## Matching a required ionisation energy within films with (110) faces

Objective: identify which of 15 films with (110) faces has an ionisation energy of 7.5 eV, within 0.2 eV. The ionisation energy is calculated with HSE06 in the unnamed plane-wave code, one candidate at a time.

Known band gaps of the candidates, from earlier calculations, are as follows.

```
candidate	crystal structure	film	band gap (eV)
ZnBeTe2(110)	I-42d	6.2 Å	2.2
MoO2(110)	fluorite	8.7 Å	2.0
MgHgTe2(110)	I-42d	9.1 Å	2.2
Cu2SiS3(110)	Cmc2_1	5.4 Å	2.1
SiO2(110)	rutile	8.9 Å	5.6
Cd2SeS(110)	I-42d	8.4 Å	2.4
Sr2MgSb2(110)	Cmc2_1	9.2 Å	1.2
Mg2SbN3(110)	Cmc2_1	15.4 Å	2.4
SrGeF6(110)	Fm-3m	8.9 Å	6.7
Sr2SnO4(110)	Cmce	13.0 Å	4.0
Ca2Ge3O8(110)	C2/m	10.3 Å	4.8
GaAlSb2(110)	I-42d	4.3 Å	1.8
SnO2(110)	Pbcn	7.3 Å	3.1
ZrO2(110)	P2_1/c	3.6 Å	5.4
Ba4P2O(110)	Cmce	9.7 Å	1.4
```

For films with (110) faces, earlier results show that those with a larger band gap mostly have a higher ionisation energy. The next candidate is chosen on this basis.

First run: MoO2(110), giving 4.9 eV.

Since the value falls short of the target, Sr2SnO4(110) is chosen next for its larger band gap of 4.0 eV. Result: 6.2 eV.

Joining the last two results by a straight line gives a band gap of roughly 6.0 eV for the target. The closest candidate left is SiO2(110), with 5.6 eV. It gives 9.0 eV.

From a straight line through the two latest results, the target corresponds to a band gap of about 4.7 eV. The next candidate is Ca2Ge3O8(110), at 4.8 eV, with a result of 7.7 eV.

This crystal satisfies the requirement, so no further candidates are checked. Total: four runs.